# Search over share of Te replaced by S for a target volume per atom of Cd3HgTe4 (Cm)

This section records a search for the share of Te replaced by S at which the volume per atom of Cd3HgTe4 (Cm) equals 29.011 Å³ to within 0.500 Å³. All runs used Stillinger-Weber in LAMMPS. I can only run the calculation at the following settings: 0, 25, 50, 75 and 100 %.

The first run, at 75 %, gives 26.955 Å³.

Too low, but from one run alone I could not tell which way to move. A second run at 100 % gives 24.909 Å³.

A straight line through the last two runs reaches the target at about 50 %. The nearest setting available is 50 %, which gives 29.120 Å³.

That result lies close enough to the target of 29.011 Å³, and the search stops after three runs.

The following table repeats each run described above, in the sequence in which it was made.

| share replaced (%) | volume per atom (Å³) |
|---|---|
| 75 | 26.955 |
| 100 | 24.909 |
| 50 | 29.120 |